At which biaxial strain in the (100) plane does the strain normal to the plane of ZrHf3O8 (I-42m) come to -1.056 %? The tolerance is 0.100 %. Runs are done with PET-OMAD-S in UPET. Calculations can be done for -2.4, -1.2, +1.2 and +2.4 % and for no other settings.

First setting -2.4 %. The value comes out as 0.946 %. The value so far is too high. It is known that a crystal that is stretched in a plane usually gets thinner across it. So the next setting is +1.2 %. It gives -0.485 %. By a straight line through the last two results, the target lies near +2.6 %. +2.4 % is the closest setting available. It yields -1.005 %. This is close enough. The search is complete after three runs.

The runs described so far are collected in the table below, first to last.

```
strain (%)  normal strain (%)
-2.4                    0.946
1.2                    -0.485
2.4                    -1.005
```